The electron affinity as a search criterion across films that contain silicon

This search covers 12 films that contain silicon. We seek an electron affinity of 4.588 eV within 0.100 eV. Each candidate is calculated in turn with PBEsol in VASP. Earlier calculations give the band gap of each candidate:

```
candidate	crystal structure	film	band gap (eV)
Mg2Si(111)	antifluorite	3.7 Å	0.8
Si3Ge2Sn(100)	Imm2	6.0 Å, H-capped	1.0
ZnSiP2(11-20)	P3m1	7.5 Å	0.5
Si3Ge2C(100)	Imm2	3.6 Å	0.8
CdAg2SiTe4(100)	I-42m	15.7 Å	0.8
TiPdSi2(010)	Pmc2_1	4.8 Å	0.2
Si5Ge2C3(100)	C2	11.4 Å	0.3
HfSi2C3(110)	Cmc2_1	14.9 Å	0.3
NaAlSi(100)	P4/nmm	4.1 Å	0.4
SiGe4Sn(11-20)	P3m1	4.1 Å, H-capped	1.8
SrSiN2(010)	P2_1/c	10.9 Å	2.1
LiSi2N3(110)	Cmc2_1	9.2 Å	3.7
```

For films that contain silicon, band gap and electron affinity mostly move in opposite directions in earlier results. A larger band gap therefore suggests a smaller electron affinity.

1. The first candidate is SrSiN2(010). Its electron affinity comes out at 1.571 eV.
2. Since the value is too low, we try TiPdSi2(010). Its band gap of 0.2 eV is smaller. The result is 4.571 eV.

This crystal is the one sought, and the search stops.